A crystal with the wanted minimum direct gap among crystals that contain magnesium

This entry follows a search through 11 crystals that contain magnesium for a minimum direct gap of 2.039 eV, within 0.300 eV. Each candidate is calculated in turn with G0W0@PBE, using ABINIT. For the structures, we relied on a prior relaxation with r2SCAN. The table below gives the known mean atomic mass of each candidate.

```
candidate  structure  mean atomic mass (u)
MgZn2O3         P3m1                  33.8
Mg2CdN2        P-3m1                  37.8
NaMgSb        P4/nmm                  56.4
MgCl2           Pnnm                  31.7
MgO        rock salt                  20.2
KMgSb         P4/nmm                  61.7
MgHCl       P6_3/mmc                  20.3
CaMg2N2        P-3m1                  23.3
CaMg2Bi2       P-3m1                 101.3
KMgAs         P4/nmm                  46.1
NaMgBi        P4/nmm                  85.4
```

For crystals that contain magnesium, earlier results point to a rule: a higher mean atomic mass usually means a smaller minimum direct gap. That guides the choice of candidates.

1. We start with CaMg2Bi2, which gives 1.079 eV.
2. Too low. We move to a lower mean atomic mass and try NaMgBi (85.4 u), which gives 0.705 eV.
3. With NaMgBi, the result moved away from the target instead of toward it. The mean atomic mass isn't all that counts, so we go on with the search. Since that is too low, we pick KMgSb, whose mean atomic mass is lower at 61.7 u. Its result is 1.834 eV.

So this is the crystal we were looking for.